# Identifying a crystal with a chosen bulk modulus among crystals that contain palladium

Among 12 crystals that contain palladium, the aim is a bulk modulus of 145.77 GPa (tolerance 2.00 GPa). Candidates are calculated one by one using MACE-MPA-0 in MACE. Previous calculations provide the following values of formation energy for the candidates:

| candidate | formation energy (eV/atom) |
|---|---|
| PdIrSi2 (Pmn2_1) | -0.633 |
| CoNi6Pd (P4/mmm) | 0.017 |
| CoPd5Si2Ge (Pm) | -0.580 |
| ThPd3 (P6_3/mmc) | -0.949 |
| FeCo2NiPd4 (Pm) | 0.031 |
| FeNi3Pd2 (P4mm) | 0.006 |
| Mg2ZnPd (P4/mmm) | -0.429 |
| PdPt3Si3Ge (Pm) | -0.610 |
| Co5NiPd (Cm) | 0.053 |
| CoPdSi2 (P2_1) | -0.447 |
| FePd6Pt (P4/mmm) | -0.075 |
| Ta3CoPd2Ge3 (Amm2) | -0.350 |

Among crystals that contain palladium, previous calculations indicate that those with a higher formation energy tend to have a higher bulk modulus. The search uses this trend.

1. The first candidate is PdPt3Si3Ge, with a bulk modulus of 169.01 GPa.
2. The value is too high. Next comes ThPd3, with a lower formation energy of -0.949 eV/atom, giving 146.21 GPa.

No further candidates need to be examined, since this crystal meets the tolerance.